The question here is at which pressure the lattice parameter a of BaTi2PbO6 (Fm-3m) reaches 7.800 Å, within 0.010 Å. Calculations with PBEsol in VASP 6.6.1 are used to answer it. The available settings are limited to 0, 4, 8, 12 and 16 GPa, and no runs are possible between or beyond them.

The search begins at 0 GPa. The result is 7.907 Å.

So far the result is too high. It is known that pressure usually shortens the lattice parameters, and this points to 8 GPa as the next setting. That run gives 7.803 Å.

With this result inside the tolerance, the search for 7.800 Å is complete after two runs.